## Finding the biaxial strain in the (001) plane that gives Al6CoNi5 (P2/m) the volume per atom we want

You wanted to know at which biaxial strain in the (001) plane Al6CoNi5 (P2/m) has a volume per atom of 11.791 Å³, to within 0.010 Å³. I ran PBE in VASP at several settings to find out. Runs are possible at -2.4, -1.6, -0.8 and 0 % and at no setting in between.

Starting at 0 %, the calculation gave 12.029 Å³.

With the current value too high, and given that stretching a crystal usually gives it more volume, the sensible next step was −0.8 %. It produced 11.952 Å³.

Going by a straight line through the last two points, about −2.47 % should hit the target. The nearest setting, −2.4 %, gave 11.796 Å³.

This lands close enough to the target of 11.791 Å³, and the search ended after three runs.

The table that follows lists the same runs again, in the order in which they were made.

| strain (%) | volume per atom (Å³) |
|---|---|
| 0 | 12.029 |
| −0.8 | 11.952 |
| −2.4 | 11.796 |